# Tuning the mean nearest-neighbour distance of ScGe2SbTe5 (P3m1) through the biaxial strain in the (0001) plane

The question here is at which biaxial strain in the (0001) plane the mean nearest-neighbour distance of ScGe2SbTe5 (P3m1) reaches 2.8659 Å, within 0.0020 Å, and we answer it with LDA calculations in CP2K. What we have to work with is a fixed set of settings, namely -2, -1, 0, +1 and +2 %.

The first run is at 0 %, and it comes out at 2.8868 Å.

The value so far is too high, and since stretching a crystal usually moves its atoms apart, the next setting to try is -1 %, which gives 2.8762 Å.

A straight line through the last two runs reaches the target at about -2.0 %. The nearest setting we can use is -2 %, and it gives 2.8658 Å.

That is within the tolerance of the target, so the search stops here.